Searching crystals that contain hydrogen for a wanted density

The question is which of 15 crystals that contain hydrogen has a density of 4.679 g/cm³, within 0.200 g/cm³. The density is calculated with PET-OMAD-S in UPET, one candidate at a time.

The mean atomic mass of each candidate is already known and is listed below.

\begin{tabular}{lrr}
\hline
candidate & structure & mean atomic mass (u) \\
\hline
Sr2HgH6 & I4/mmm & 42.4 \\
Li4HCl3 & Pm-3m & 16.9 \\
TiH & P4\_2/mmc & 24.4 \\
Na2HCl & P4/mmm & 20.6 \\
CaHfH6 & C2/m & 28.1 \\
Na2HCl & P4/mbm & 20.6 \\
CdPbH4 & P4/mmm & 53.9 \\
AlH3 & Fd-3m & 7.5 \\
KAuH2S2 & Pm & 50.4 \\
NaH & rock salt & 12.0 \\
BaCaRe2H18 & P-3m1 & 25.8 \\
H4NF & P6\_3mc & 6.2 \\
K3ZnH5 & I4/mcm & 20.9 \\
Ba2HgH6 & I4/mmm & 53.5 \\
MgTlH3 & cubic perovskite & 46.3 \\
\hline
\end{tabular}

In earlier results for crystals that contain hydrogen, the density was mostly higher where the mean atomic mass was higher. I took this as the guide for the search. For H4NF, the first candidate, the result is 1.029 g/cm³. Too low. I moved to a higher mean atomic mass with BaCaRe2H18 (25.8 u), which gives 4.818 g/cm³. This crystal is the one being sought, so the search ends after two runs.